Calculations with PET-OMAD-S, run in UPET 0.3.1, are used to locate the pressure at which the mean nearest-neighbour distance of Ti3Co3SiGe2 (P-6) comes to 2.3787 Å, with a tolerance of 0.0020 Å. Calculations are available at 0, 4, 8 and 12 GPa and at no other settings.

The first run, at 0 GPa, gives 2.3944 Å. It is known that pressure usually brings the atoms closer together. Given a value that is too high, the search turns to 4 GPa, where the result is 2.3780 Å. With this result inside the tolerance, the search stops here, having taken two runs. Between the calculated points, interpolation gives about 3.83 GPa as the setting for exactly 2.3787 Å.